# Volume per atom of NaH (rock salt) as a function of biaxial strain in the (001) plane

The aim is to find the biaxial strain in the (001) plane at which the volume per atom of NaH (rock salt) reaches 13.95 Å³, within 0.01 Å³. This is determined by calculations with SevenNet-0 in SevenNet 0.13.0. Runs can be carried out at -1, -0.5, 0, +0.5 and +1 % only.

The search begins at 0 %, where the result is 14.02 Å³. The present value is too high. As stretching a crystal usually gives it more volume, the appropriate next setting is -1 %. The calculation at this setting gives 13.89 Å³. From the last two points, a linear estimate puts the target at roughly -0.54 %. Using -0.5 %, the nearest available setting, the calculation gives 13.95 Å³. This result is within the tolerance, and the search ends after three runs.